At which biaxial strain in the (010) plane does the volume per atom of HfTi3O8 (Cmmm) come to 10.853 Å³, within 0.030 Å³? This is answered by PBE calculations carried out in CP2K. Calculations can be carried out only at -1.5, -0.75, 0, +0.75 and +1.5 %.

At 0 %, a value of 11.153 Å³ is obtained.

It is known that stretching a crystal usually gives it more volume. With the current value too high, -1.5 % was therefore chosen next, and 10.874 Å³ was obtained. This result lies within the tolerance of the target value, so no further runs were made.